This page records a search for the strain along [001] under uniaxial stress that gives TaAl2Ni (I-4m2) a density of 8.387 g/cm³, within 0.006 g/cm³. All runs were made with optB86b-vdW in VASP. The runs are restricted to -4.5, -3, -1.5 and 0 %.

First, 0 % is tried. This gives 8.343 g/cm³.
Because stretching a crystal usually lowers its density, a value that is too low indicates on which side the next setting should lie. The setting -3 % was taken and yielded 8.421 g/cm³.
About -1.7 % is obtained as a linear estimate from the last two runs. -1.5 % is the nearest setting available, and 8.386 g/cm³ is found there.
This result is accepted, as it falls within the tolerance of the target. The search required three runs.

For reference, all runs are collected below in the order in which they were made.

| strain (%) | density (g/cm³) |
|---|---|
| 0 | 8.343 |
| -3 | 8.421 |
| -1.5 | 8.386 |